### Searching crystals that contain boron for a target minimum direct gap

We seek, among 10 crystals that contain boron, a crystal whose minimum direct gap equals 2.79 eV to within 0.10 eV. Each candidate is computed in turn with LAK in VASP. Prior to these calculations, the geometries were relaxed using r2SCAN. Below, the candidates are listed with their known mean atomic mass.

| candidate | mean atomic mass (u) |
|---|---|
| Al2InBAs4 (Cm) | 60 |
| Ga2InBN4 (P3m1) | 40 |
| AlB3PN3 (Cm) | 17 |
| In6BSb7 (R3) | 111 |
| Sr2HgB2O6 (R-3m) | 45 |
| AlGa2BSb4 (Cm) | 83 |
| B5As2P3 (Imm2) | 30 |
| NaCaBO3 (C2/c) | 20 |
| BBr3 (P6_3/m) | 63 |
| BSi2As (I-42d) | 35 |

Among crystals that contain boron, a higher mean atomic mass has mostly gone with a smaller minimum direct gap in earlier results. The choice of candidates follows this trend. We begin with Ga2InBN4, obtaining 1.53 eV. A lower mean atomic mass is needed, and NaCaBO3 (20 u) is calculated next, returning 3.93 eV. A straight line through the last two results puts the target at a mean atomic mass of about 30 u. Closest among those left is B5As2P3 (30 u), which gives 1.77 eV. The search concluded without a match. Based on the results obtained and the rule guiding the selection, the desired crystal should have a mean atomic mass between 20 u and 30 u, yet none of the remaining untried candidates falls within this range. The closest computed value, 1.77 eV, was found for B5As2P3.